**Worked exercise: finding the biaxial strain in the (001) plane that gives V5SiB2 (I4/mcm) a chosen mean nearest-neighbour distance**

The task is to find the biaxial strain in the (001) plane that brings the mean nearest-neighbour distance of V5SiB2 (I4/mcm) to 2.1585 Å, within 0.0030 Å. Each run is a calculation with PBEsol in GPAW. Only the settings -2, -1, 0, +1 and +2 % are available for the calculations.

At -2 %, the calculation gives 2.1463 Å.

We have a value that is too low. It is known that stretching a crystal usually moves its atoms apart. That points the search toward -1 %. With -1 % we obtain 2.1591 Å.

That is close enough to 2.1585 Å. No further run is needed.

Interpolation between the calculated points gives about -1.05 % for exactly 2.1585 Å.